Calculations with PBEsol in the unnamed code are used to find the pressure at which the mean nearest-neighbour distance of Y2C (R-3m) equals 2.4418 Å to within 0.0020 Å. The available settings are limited to 0, 1.5, 3, 4.5 and 6 GPa, and no runs are possible in between.

Starting at 4.5 GPa, the result is 2.4216 Å. Status: the value is too low. It is known that pressure usually brings the atoms closer together. Setting 1.5 GPa lies on the side this indicates, and its result is 2.4420 Å. The search ends here, since the result is close enough to the target. Total: two runs.